# Strain along [100] under uniaxial stress needed for a chosen uniaxial stress in OsP2 (Pnnm)

The question is which strain along [100] under uniaxial stress gives OsP2 (Pnnm) a uniaxial stress of 3.092 GPa, within 0.600 GPa. It was answered by calculations with MACE-MPA-0 in MACE 0.3.16. Calculations are available only at the following settings: -2, -1, +1 and +2 %.

At +2 %, the starting point, the result is 5.736 GPa.
The value so far is too high. Since more stretching needs more tensile stress, the next setting to try is +1 %, which gives 2.871 GPa.
That meets the target within the tolerance, which ends the search after two runs.